To find the pressure at which the mean nearest-neighbour distance of YOF (R-3m) comes to 2.34 Å, give or take 0.01 Å, I did a series of PBE runs in CP2K. The only settings available for runs are 0, 2.5, 5 and 10 GPa.

The first run, at 2.5 GPa, gives 2.32 Å.

The result so far is too low. Since pressure usually brings the atoms closer together, I moved to 0 GPa, which gives 2.34 Å.

That is within the tolerance, so the search ends here.